The aim is to find, among 11 crystals of four elements, a crystal whose effective hole mass is 0.660 mₑ to within 0.100 mₑ. The effective hole mass was computed with r2SCAN in the unnamed plane-wave code, one candidate at a time. We did not relax the structures again. They had already been relaxed with PBEsol.

For each candidate, the band gap is already known from earlier calculations, as listed below.

```
candidate,structure,band gap (eV)
LaScTa2O8,Cm,3.92
LaScAl2O6,P4/nbm,3.26
LaLuAl2O6,P4/nbm,4.02
YGa2InN4,P3m1,1.13
ZrSiSn2O8,P3m1,3.60
GaInC3N6,R3c,2.48
TiSiSn2O8,P3m1,3.73
Ge2SnTe2Se,P1,0.40
HfSiSn2O8,P3m1,3.53
Li2NbSbO6,R-3,3.38
Cs2Pt3Se2S2,Fmm2,1.66
```

Earlier results for crystals of four elements show that those with a larger band gap mostly have a larger effective hole mass. We use this to guide the choice of candidates.

The search begins with Li2NbSbO6. Its effective hole mass is 2.125 mₑ.

The value lies above the target. A crystal with a smaller band gap is therefore next: Cs2Pt3Se2S2, whose band gap is 1.66 eV. It gives 1.010 mₑ.

From the last two results, a straight line suggests a band gap of about 1.12 eV. The nearest candidate still available is YGa2InN4, with 1.13 eV, and its result is 0.699 mₑ.

This crystal therefore meets the requirement, and no further candidates need to be calculated.